Picking a candidate from crystals that contain zinc by effective hole mass

The question is which of 11 crystals that contain zinc has an effective hole mass of 1.17 mₑ, within 0.04 mₑ. We calculate the effective hole mass one candidate at a time with LDA in CP2K. Here is the band gap of each candidate, taken from earlier calculations:

| candidate | structure | band gap (eV) |
|---|---|---|
| Zn4Te3Se | Pm | 0.814 |
| Zn6Te5Se | P-4m2 | 1.191 |
| ZnSnO2 | P2_1/m | 0.750 |
| Zn3Br4F2 | I4/mmm | 1.684 |
| Zn2GePbP4 | I-4 | 0.553 |
| ZnCdTe2 | P3m1 | 0.768 |
| ZnCd2Te2Se | Imm2 | 0.537 |
| ZnCd4Se2S3 | Imm2 | 0.584 |
| Mg3ZnTe4 | Cm | 1.636 |
| MgZnSiGeP4 | I-4 | 1.288 |
| ZnCd7S8 | P3m1 | 0.962 |

Among crystals that contain zinc, those with a larger band gap mostly have a larger effective hole mass as well, judging by earlier results. That shapes which candidate we try.

Our first run is on ZnCd2Te2Se, which gives 0.13 mₑ. We fell short, so the next pick has a larger band gap. That is Mg3ZnTe4, with 1.636 eV, giving 0.36 mₑ. Since the value is too low, we try Zn3Br4F2, which has a larger band gap of 1.684 eV. Result: 1.13 mₑ. This is the crystal we were looking for, so the search stops after three runs.